Using Quantum ESPRESSO 7.5 with PBE, we search for the share of I replaced by H giving NaI (rock salt) a bulk modulus of 23.24 GPa, within 0.40 GPa. Runs can only be done at 0, 25, 75 and 100 %.

The first run, at 25 %, gives 15.35 GPa.

That is too low, and one run does not show which way to go, so a second run follows at 0 %. It gives 15.07 GPa.

That step went the wrong way, so the next run is at 75 %, on the other side. It gives 17.66 GPa.

Going further in the same direction, 100 % returns 23.31 GPa.

The target of 23.24 GPa is thus met within the tolerance after four runs.

For exactly 23.24 GPa, interpolation between runs suggests about 99.7 %.

Each of the runs just described is listed below, in the order in which it was made.

| share replaced (%) | bulk modulus (GPa) |
|---|---|
| 25 | 15.35 |
| 0 | 15.07 |
| 75 | 17.66 |
| 100 | 23.31 |